Here we look for a crystal among 11 sheets that contain bismuth with an ionisation energy of 4.79 eV, within 0.06 eV, calculating the ionisation energy with LDA in GPAW candidate by candidate. All calculations start from structures that had already been relaxed with PBE+D3(BJ).

Here are the candidates together with their band gap, as found in earlier calculations.

| candidate | form | band gap (eV) |
|---|---|---|
| Bi2S3 | parallel, S over S | 0.8 |
| Bi2Sb4Te6Se3 | single layer | 0.7 |
| BiSbS3 | parallel, S over S | 0.7 |
| Bi2Sb2Te5Se | 2 layers | 0.4 |
| Bi4Se5S | 2 layers | 0.4 |
| BiSb5Te6Se3 | 2 layers | 0.4 |
| BiSb3Te5Se | single layer | 0.6 |
| YBiI6 | single layer | 3.0 |
| MnBi2Te4 | parallel, Te over a deeper Te | 0.3 |
| Bi2Sb4Te9 | single layer | 0.8 |
| BiSb3Te4Se2 | single layer | 0.6 |

The choice here is guided by earlier results for sheets that contain bismuth, where a larger band gap has mostly come with a higher ionisation energy. The first crystal calculated is BiSb5Te6Se3. Its ionisation energy is 4.89 eV. To bring the value down, a crystal with a smaller band gap is needed. MnBi2Te4, with a band gap of 0.3 eV, gives 4.79 eV. That is close enough to 4.79 eV, which makes this the crystal the search was after.